**Finding a crystal with a given elastic constant C11 among crystals that contain vanadium**

The aim is to find a crystal among 10 crystals that contain vanadium whose elastic constant C11 is 403 GPa, accurate to 9 GPa. Candidates are run one at a time with PET-OMAD-S in UPET.

We already have the formation energies of all the candidates from earlier work:

| candidate | formation energy (eV/atom) |
|---|---|
| TaV2N3 (R32) | −1.366 |
| HfVWC2 (R3m) | −0.469 |
| V3Au (Pm-3n) | −0.090 |
| Nb2VC3 (P-3m1) | −0.562 |
| TaNb2V3C6 (P-6) | −0.062 |
| Ti2VC2N (P-3m1) | −1.189 |
| V2WP3 (P-62c) | −0.828 |
| HfV4Si3 (I4/mcm) | −0.491 |
| TaNbVN3 (P3m1) | −1.328 |
| NbV5C3 (P31m) | −0.525 |

For crystals that contain vanadium, previous results suggest that the elastic constant C11 is usually lower when the formation energy is higher. This steers the search.

Starting with HfV4Si3, the result is 370 GPa. This is below the target, so we move to a crystal with a lower formation energy, namely Nb2VC3 (−0.562 eV/atom), which gives 479 GPa. This is above the target, so we move to a crystal with a higher formation energy, namely NbV5C3 (−0.525 eV/atom), which gives 408 GPa. The result meets the target of 403 GPa, so this is the crystal we wanted.